This page records a search for the biaxial strain in the (010) plane at which the mean nearest-neighbour distance of PdPtSi2 (Cc) comes to 2.4538 Å, with a tolerance of 0.0005 Å. All runs use PBE in VASP 6.6.1. The set of possible runs is fixed: 0, +1, +2 and +3 %.

We start at 0 %, which gives 2.4493 Å. So far the result is too low, and we know that stretching a crystal usually moves its atoms apart. That points to +1 % as the next setting. It gives 2.4535 Å. This meets the target of 2.4538 Å within the tolerance, so no further runs are needed.